Calculations with rigid-ion Morse in LAMMPS were used to find the biaxial strain in the (001) plane at which the in-plane stress of Ba2SrTi3O9 (Cmmm) is 5.4 GPa, within 0.7 GPa. Only -3, -1.5, +1.5 and +3 % can be run, and nothing in between.

Starting at -3 % gives -7.7 GPa. The last value is too low, and more stretching needs more tensile stress. The next setting is therefore +1.5 %, with a result of 3.1 GPa.

A straight-line estimate through the last two runs gives about +2.5 %. Running the nearest setting, +3 %, yields 5.8 GPa. That is within the tolerance of the target, so the search stops here after three runs.